The biaxial strain in the (110) plane at which the density of HfN (rock salt) reaches 13.6 g/cm³, within 0.1 g/cm³, is sought by calculations with PBEsol in the unnamed code. Calculations are available for -1.2, 0, +1.2 and +2.4 % only.

The search is started at -1.2 %, which gives 14.2 g/cm³. The result is too high, and stretching a crystal usually lowers its density. The next setting is therefore +1.2 %, for which 13.8 g/cm³ is obtained. From the last two runs, a straight line suggests about +2.4 %. The closest setting available is +2.4 %, which yields 13.6 g/cm³. The target of 13.6 g/cm³ is met within the tolerance, and the search is stopped.

The runs are summarised in the following table, in the order in which they were carried out.

```
strain (%)	density (g/cm³)
-1.2	14.2
1.2	13.8
2.4	13.6
```